This entry records a search over strain along [110] under uniaxial stress for NbAsO5 (P4/nmm). The target is a volume per atom of 13.45 Å³, within 0.01 Å³, and each run is a MACE-MPA-0+D3(BJ) calculation in MACE. The available runs cover -2, -1, 0, +1 and +2 % and nothing in between.

I start at 0 % and get 13.49 Å³. At this point the value was too high, and it is known that stretching a crystal usually gives it more volume. Following that, I tried -2 %, which gave 13.41 Å³. From a straight line through the last two runs I expect the target near -1.0 %, so I go to -1 %, the closest available. The result is 13.45 Å³. That is close enough, so no further runs were needed.